The question was which of 10 films with (11-20) faces had an electron affinity of 4.5 eV, within 0.1 eV. The electron affinity was calculated with PBEsol+D3(BJ) in GPAW 26.7.0, one candidate at a time. Relaxation of the crystal structures had been carried out earlier, with PBE.

Previous calculations supplied the band gap of all candidates, which are set out in the following table.

| candidate | crystal structure | film | band gap (eV) |
|---|---|---|---|
| HgGeAsN(11-20) | P3m1 | 7.7 Å | 0.964 |
| LiCuCl2(11-20) | P3m1 | 3.9 Å | 2.267 |
| Cs2HF(11-20) | R-3m | 4.4 Å | 2.485 |
| Ga2InSb2As(11-20) | P3m1 | 8.8 Å | 0.740 |
| MgZnSeS(11-20) | P3m1 | 8.1 Å | 2.523 |
| In2AsP(11-20) | R3m | 4.3 Å | 1.670 |
| Ca2NF(11-20) | R-3m | 7.1 Å | 0.968 |
| GaInSbAs(11-20) | R3m | 6.6 Å | 0.335 |
| GaInP2(11-20) | R3m | 6.1 Å | 0.576 |
| CaAl2Ge2(11-20) | P-3m1 | 4.2 Å | 0.797 |

Earlier results for films with (11-20) faces had shown that those with a larger band gap mostly had a smaller electron affinity, and this guided the choice.

A first calculation, for HgGeAsN(11-20), gave an electron affinity of 4.3 eV.

Since the result was too low, the search moved to Ga2InSb2As(11-20), a crystal with a smaller band gap of 0.740 eV. Its value was 4.0 eV.

Contrary to the rule of thumb, Ga2InSb2As(11-20) gave a value further from the target. The band gap was thus not the only factor, and the search continued. Since the result was too low, the search moved to GaInSbAs(11-20), a crystal with a smaller band gap of 0.335 eV. Its value was 4.5 eV.

The crystal examined last was accordingly the one being looked for.